### Tuning the share of Hg replaced by Cd to reach a chosen formation energy for Hg5Te4S (Imm2)

We wanted to find the share of Hg replaced by Cd at which the formation energy of Hg5Te4S (Imm2) came to -0.353 eV/atom, within 0.010 eV/atom, and answered this with PBEsol calculations in GPAW 26.7.0. The available settings were 0, 20, 60, 80 and 100 %, and no calculations were made between or beyond them.

A first run was made at 60 %. It gave -0.311 eV/atom. The value was too high. Since one run could not tell us the direction, we tried 0 % next and obtained -0.168 eV/atom.

The linear estimate from the last two runs was about 78 %. The closest setting available was 80 %, and it gave -0.355 eV/atom. With the result inside the tolerance around the target of -0.353 eV/atom, the search finished after three runs.

Each of the runs above appears in the table below, listed in the order of calculation.

```
share replaced (%),formation energy (eV/atom)
60,-0.311
0,-0.168
80,-0.355
```